Calculations with r2SCAN, run in VASP, are used to find the biaxial strain in the (0001) plane at which Ti3Pt3Si2Ge (P-62m) has a density of 10.229 g/cm³ to within 0.010 g/cm³. Runs can be performed only at -1, 0, +1 and +2 %.

The search starts at 0 %, which gives 10.417 g/cm³. So far the value is too high. It is known that stretching a crystal usually lowers its density. Accordingly, +1 % is tried next and gives 10.319 g/cm³. Drawing a straight line through the last two results gives about +1.9 %, so the next run is at +2 %, the nearest setting. It gives 10.227 g/cm³. This is within the tolerance, so the search ends.